You wanted to know at which biaxial strain in the (001) plane Ga2In6Se5S3 (Pm) has a band gap of 0.70 eV, to within 0.02 eV. I ran PBE+D3(BJ) in GPAW 26.7.0 at several settings to find out. Keep in mind that the calculations can only be done at -2.4, -1.6, -0.8 and 0 %.

I started at 0 %, which gave 0.56 eV. Because the starting run was at the edge of the settings and fell short, the candidates narrowed to one side. Running -1.6 % gave 0.86 eV. Drawing a straight line through the last two results puts the target near -0.75 %, so I went to the closest setting, -0.8 %, and got 0.71 eV. With that, the target of 0.70 eV is met within the tolerance, and the search is done.